Of 15 crystals that contain ruthenium, we looked for one with a mean nearest-neighbour distance of 2.74 Å to within 0.01 Å, calculating the mean nearest-neighbour distance with PBEsol in the unnamed code for one candidate at a time.

Below is the mean atomic mass of each candidate, which was known before the search.

```
candidate             mean atomic mass (u)
Al2CoRu (Heusler)                     53.5
LuRu2Si2 (I4/mmm)                     86.7
RuWGe2 (Heusler)                     107.5
YRu2P2 (I4/mmm)                       70.6
NbAl2Ru3 (P-3m1)                      75.0
IrRu2 (CdI2 type)                    131.5
RuWSi (half-Heusler)                 104.3
FeNi3PtRu3 (P-4m2)                    91.3
Ta2Ru (I4/mmm)                       154.3
Al4Co2AgRu (I4/mmm)                   54.3
Sr3Ru2S7 (C2/m)                       57.5
NiRuGe (P4/nmm)                       77.5
Al5RuW2 (P4/mmm)                      75.5
IrRu3O8 (Immm)                        52.0
TiAlAgRu (I-4m2)                      70.9
```

Among crystals that contain ruthenium, earlier results had shown that the mean nearest-neighbour distance was mostly larger where the mean atomic mass was higher. We used this to pick candidates.

The first candidate was Al5RuW2, with a mean nearest-neighbour distance of 2.68 Å.

The value fell short of the target, so we moved to a higher mean atomic mass and took LuRu2Si2 (86.7 u), which gave 2.50 Å.

Contrary to the rule of thumb, LuRu2Si2 took the result further from the target. The mean atomic mass alone did not decide the outcome, and we continued. Since the result was too low, we chose IrRu2, with a higher mean atomic mass of 131.5 u. It gave 2.64 Å.

To bring the value up, we picked Ta2Ru, with a higher mean atomic mass of 154.3 u, and obtained 2.74 Å.

It met the target of 2.74 Å, so no further crystals were examined.